Band gap of BN (P6_3/mmc) as a function of pressure: locating a target value

For BN (P6_3/mmc), the pressure is sought at which the band gap equals 3.15 eV within 0.02 eV. The search uses PBEsol as implemented in PySCF 2.15.1. Prior to these calculations, all structures had been relaxed using rev-vdW-DF2. Only the settings 0, 1, 2 and 4 GPa are available for these runs.

At 0 GPa, the starting point, the result is 3.40 eV.

Next is 2 GPa, which gives 3.15 eV. It was chosen because the first run, at an extreme of the range, gave a value above the target, so only one side of the range was left to search.

This is within tolerance of the target, so the search ends here.